Our aim is a crystal with a bulk modulus of 36.8 GPa, within 6.0 GPa, among 10 crystals that contain cobalt. We calculate candidates one after the other with SevenNet-l3i5 in SevenNet.

The candidates and their volumes per atom, known from earlier calculations, appear in the table.

<table>
<tr><th>candidate</th><th>structure</th><th>volume per atom (Å³)</th></tr>
<tr><td>CoNi4Si10</td><td>I4/mmm</td><td>13.211</td></tr>
<tr><td>Co2Ni3Si10</td><td>Immm</td><td>13.027</td></tr>
<tr><td>TaCo6W</td><td>P-6m2</td><td>11.833</td></tr>
<tr><td>AlGaCoPd</td><td>P4mm</td><td>13.405</td></tr>
<tr><td>Co3Ni2Pd</td><td>P-3m1</td><td>11.708</td></tr>
<tr><td>KNaCo4Se4</td><td>C2/m</td><td>19.331</td></tr>
<tr><td>Co2O3</td><td>R-3c</td><td>9.114</td></tr>
<tr><td>Co3PdSi4</td><td>R3</td><td>11.747</td></tr>
<tr><td>CoPdSO</td><td>R3m</td><td>13.244</td></tr>
<tr><td>CoRu2Sn</td><td>Heusler</td><td>14.661</td></tr>
</table>

Among crystals that contain cobalt, a larger volume per atom mostly goes with a lower bulk modulus, according to earlier results. The search uses this to pick candidates.

Our first calculation, for CoRu2Sn, yields a bulk modulus of 221.2 GPa.

The result is too high, so we move to a crystal with a larger volume per atom: KNaCo4Se4, with 19.331 Å³. It gives 39.2 GPa.

The result identifies this crystal as the one sought, which completes the search.